## Selecting from crystals of three elements by effective hole mass

Which of 9 crystals of three elements has an effective hole mass of 0.229 mₑ, within 0.020 mₑ? We calculate the effective hole mass candidate by candidate with GLLB-SC in GPAW. The structures come from a prior relaxation with PBE.

The table below lists the band gap of each candidate from earlier calculations.

```
candidate  structure  band gap (eV)
Zn3CdSe4        Pmm2           1.76
Sb4Te5Se          Cm           0.60
Ga3As2P           Cm           1.17
Zr3PtS8         R-3m           1.02
SiSn3C4        P-43m           2.36
Zn5Te3Se2         Cm           1.53
Si2Se3S           C2           4.25
YTlS2           R-3m           2.83
Ga3AlN4           Pc           3.67
```

Earlier results indicate that, among crystals of three elements, the effective hole mass is mostly larger when the band gap is larger. We let this guide the search.

The search opens with SiSn3C4. Its effective hole mass is 0.563 mₑ. Since the result is too high, we go to a smaller band gap: Zr3PtS8, at 1.02 eV, gives 0.712 mₑ. The rule of thumb fails for Zr3PtS8, so more than the band gap matters here. We go on with the search. Since the result is too high, we go to a smaller band gap: Sb4Te5Se, at 0.60 eV, gives 0.241 mₑ. With its value inside the tolerance around the target of 0.229 mₑ, this crystal completes the search after three runs.